Goal: a change in volume per atom of -3.0 % ± 0.1 % for Ta (bcc), by varying the pressure. Calculations: PBE, Quantum ESPRESSO. Runs are possible only at 2, 4, 6 and 8 GPa.

First, at 8 GPa, the result is -3.8 %. With the extreme setting the value is too low, which leaves settings on one side only. 6 GPa comes next and gives -2.9 %. This matches -3.0 % within the tolerance. The search ends after two runs. Exactly -3.0 % would need about 6.22 GPa, by interpolation between runs.